Problem: find the strain along [110] under uniaxial stress for which the mean nearest-neighbour distance of PbS (rock salt) equals 2.991 Å within a tolerance of 0.001 Å. Calculations use PW91 in GPAW. Consider only 0, +1.5, +3 and +4.5 %, since runs at any other setting are not possible here.

The run at 0 % returns 2.997 Å.

At the outermost setting the value is too high. The remaining candidates all lie on one side, and the next is +3 %. This run gives 2.991 Å.

Since this agrees with the target 2.991 Å within the tolerance, the search stops here.